At which biaxial strain in the (0001) plane does the maximum atomic spin moment of ScMnIn2Ni4 (R-3m) reach 3.474 μB, to within 0.005 μB? Calculations with PBE in GPAW 26.7.0 can answer that. Here the choice is restricted: a run can be set up at -1.5, -0.75, 0, +0.75 and +1.5 %, but nowhere else.

At 0 %, the starting point, the result is 3.501 μB. With the value too high and no direction yet known, the next calculation goes to +0.75 %. It returns 3.524 μB.

The last two points, joined by a straight line, suggest about -0.88 %. Taking the nearest setting, -0.75 %, the result is 3.477 μB. That is within the tolerance, so the search ends after three runs.